Controlling the volume per atom of Ga3Au (Pm-3n) with the pressure: a worked exercise

Our target is a volume per atom of 16.63 Å³ for Ga3Au (Pm-3n), with a tolerance of 0.09 Å³. The quantity to vary is the pressure. Calculations are done with r2SCAN in VASP. The calculations are limited to the settings 0, 2.5, 5 and 10 GPa.

At 0 GPa, the calculation gives 17.63 Å³.

Physics helps here: pressure lowers the volume per atom. The current value is too high. So we move to 5 GPa. Its result is 16.63 Å³.

This is within the tolerance. The search ends here.